The question is at which biaxial strain in the (001) plane the density of Ge2BiSbTe5 (Cm) reaches 6.34 g/cm³, within 0.01 g/cm³. Calculations with r2SCAN in VASP 6.6.1 answer it. Calculations are available only at -2.25, -1.5, -0.75 and 0 %, so the answer must be chosen from these settings.

Starting at 0 % gives 6.27 g/cm³. The value so far is too low. Since stretching a crystal usually lowers its density, the next run uses -1.5 %, which gives 6.41 g/cm³.

A straight line through the two latest results gives about -0.75 % for the target. The nearest available setting, -0.75 %, yields 6.34 g/cm³. The target of 6.34 g/cm³ is thereby reached within the tolerance, after three runs in total.

The table that follows gives each run in turn, from first to last.

<table>
<tr><th>strain (%)</th><th>density (g/cm³)</th></tr>
<tr><td>0</td><td>6.27</td></tr>
<tr><td>-1.5</td><td>6.41</td></tr>
<tr><td>-0.75</td><td>6.34</td></tr>
</table>